One of 14 sodium vacancies is wanted with a defect formation energy of 1.3 eV, within 0.2 eV. Candidates are calculated one at a time with PBE, using VASP 6.6.1. Previous calculations supply the starting point here, namely the outward shift of the neighbours of each candidate:

```
candidate,crystal structure,defect,mean outward shift of neighbours (Å)
Na2PtC2,P-3m1,"Na vacancy, cell of 29 atoms",0.10
NaInO2,R-3m,"Na vacancy, +2.4% biaxial strain in the (0001) plane, cell of 27 atoms",0.09
KNaNbSbO6,F-43m,"Na vacancy, cell of 39 atoms",0.05
Na3ICl2,P-3m1,"Na vacancy (next to 3 Cl and 3 I), cell of 23 atoms",0.06
Na6BrCl5,Cmmm,"Na vacancy (site 3 of 4), cell of 23 atoms",0.04
NaSbO3,Fd-3m,"Na vacancy, cell of 39 atoms",0.07
Na5LiF6,P-3m1,"Na vacancy (site 3 of 3), cell of 35 atoms",0.15
Na2LiF3,P-3m1,"Na vacancy, cell of 23 atoms",0.11
KNaSb2O6,R3,"Na vacancy, cell of 39 atoms",0.04
Na2MgPb,P6_3/mmc,"Na vacancy, cell of 31 atoms",-0.17
Na3GdBr6,R3,"Na vacancy (site 2 of 3), cell of 29 atoms",0.07
NaCd3,Fm-3m,"Na vacancy, cell of 31 atoms",-0.32
Na2Re2AsP,P4mm,"Na vacancy (next to 1 As, 4 Na, 4 P and 4 Re), +3% biaxial strain in the (001) plane, cell of 23 atoms",-0.04
NaPt2,cubic Laves,"Na vacancy, cell of 23 atoms",-0.03
```

For sodium vacancies, previous calculations show that those with a larger outward shift of the neighbours usually also have a higher defect formation energy, and the search makes use of this trend.

First in line is the Na vacancy in Na2MgPb, with a calculated defect formation energy of 0.6 eV. Since the value is below the target, the search moves to a crystal with a larger outward shift of the neighbours, namely the Na vacancy in Na2Re2AsP (-0.04 Å), which gives 0.9 eV. A linear estimate places the target at an outward shift of the neighbours of around 0.13 Å, so the next candidate is the Na vacancy in Na5LiF6, whose outward shift of the neighbours is 0.15 Å. It gives 5.9 eV. Drawing a straight line through the two latest results suggests an outward shift of the neighbours of roughly -0.02 Å. The nearest remaining candidate is the Na vacancy in NaPt2, at -0.03 Å, which yields 1.2 eV. This is within the tolerance of the target value, so this crystal is the answer.